# Finding the biaxial strain in the (100) plane that gives ScTaO2 (Pnnm) a target mean nearest-neighbour distance

For ScTaO2 (Pnnm), the mean nearest-neighbour distance should come to 2.2340 Å, within 0.0010 Å. Calculations with PBEsol in Quantum ESPRESSO 7.5 determine the biaxial strain in the (100) plane needed. Calculations are available only at the following settings: -0.5, 0, +0.5 and +1 %.

The search begins at +1 %, with a result of 2.2506 Å.

So far the result is too high. It is known that stretching a crystal usually moves its atoms apart. The search therefore continues with 0 % and obtains 2.2344 Å.

The search is complete, since the result now meets the target of 2.2340 Å within the tolerance. It used two runs.